With MACE-MPA-0 in MACE 0.3.16, the elastic constant C12 of 13 crystals of space group R3 is calculated in turn to find one within 4.00 GPa of 126.27 GPa. For each candidate, the volume per atom is known from earlier calculations:

| candidate | volume per atom (Å³) |
|---|---|
| LiNbAgBiO6 | 12.844 |
| Ni2CuTeO6 | 10.822 |
| Na2TaNbS6 | 22.161 |
| TiCd2SnO6 | 12.912 |
| Ga5SbAs4P2 | 23.756 |
| Sc3BiO6 | 13.108 |
| MgTeO | 17.837 |
| Li2TaPO6 | 9.194 |
| LaAl2Ga5O12 | 10.428 |
| Sc2FeBiO6 | 12.788 |
| FeCo3Si4 | 10.680 |
| Ti3Ag2P6TeO24 | 13.736 |
| ZnCuSn2O6 | 11.838 |

In earlier results for crystals of space group R3, volume per atom and elastic constant C12 mostly move in opposite directions, a larger volume per atom coming with lower values of elastic constant C12. The next candidate is chosen accordingly. The first result, for LaAl2Ga5O12, is 158.65 GPa. This is above the target. A candidate with a larger volume per atom should help, and Sc3BiO6 has one, at 13.108 Å³. Its result is 124.28 GPa. This is the crystal that was looked for, and the search ends.